# Searching crystals that contain tungsten for a target density

Target: a density of 6.0 g/cm³ ± 0.4 g/cm³, sought among 11 crystals that contain tungsten. Each candidate is a separate CHGNet 0.3.0 calculation in the chgnet package.

For reference, the mean atomic mass of every candidate is given below.

| candidate | structure | mean atomic mass (u) |
|---|---|---|
| NbW2O8 | Cmmm | 53.5 |
| NbW2 | Fmmm | 153.5 |
| GaCuW2O8 | C2/c | 52.4 |
| W2MoSi6 | C222 | 70.2 |
| Zn3WPb3Sb2O14 | P321 | 63.9 |
| NiW | P4/mmm | 121.3 |
| Ti3WPb3O12 | R3 | 60.1 |
| NbW | P4/nmm | 138.4 |
| WSnO4 | Pnna | 61.1 |
| Cu3WPb3Sb2O14 | P321 | 63.6 |
| CsScWMoO8 | P3m1 | 48.8 |

Among crystals that contain tungsten, a higher mean atomic mass has mostly gone with a higher density in earlier results. The search used this as a guide.

The search begins with CsScWMoO8, whose density comes out at 3.8 g/cm³. Too low. Moving to a higher mean atomic mass, the search takes W2MoSi6, at 70.2 u, which returns 8.6 g/cm³. Draw a straight line through the last two results. It reaches the target near a mean atomic mass of 58.6 u. The closest remaining candidate is Ti3WPb3O12 (60.1 u), and it gives 5.4 g/cm³. On a linear estimate the target corresponds to a mean atomic mass of about 62.0 u. Among those left, WSnO4 lies closest with 61.1 u. Its result is 7.0 g/cm³. The search was closed at this point. Its rule, together with the values found so far, narrows the mean atomic mass of the crystal sought to between 60.1 u and 61.1 u. None of the candidates still untried lies within that range, and the closest result remains Ti3WPb3O12's, at 5.4 g/cm³.